A search over share of In replaced by Al for the wanted volume per atom of InCuO2 (R-3m)

The goal is a volume per atom of 12.28 Å³ for InCuO2 (R-3m), within 0.20 Å³. We look for the share of In replaced by Al that gives it. The runs use r2SCAN in the unnamed code. The catch is that runs exist for 0, 33.3, 66.7 and 100 % and for nothing in between.

First try: 0 %. That gives 13.67 Å³. With the extreme setting yielding an excessive value in the first run, the remaining candidates all lie on a single side. The subsequent calculation at 33.3 % returns 12.33 Å³. That result falls inside the tolerance. The search ends here, with two runs in total.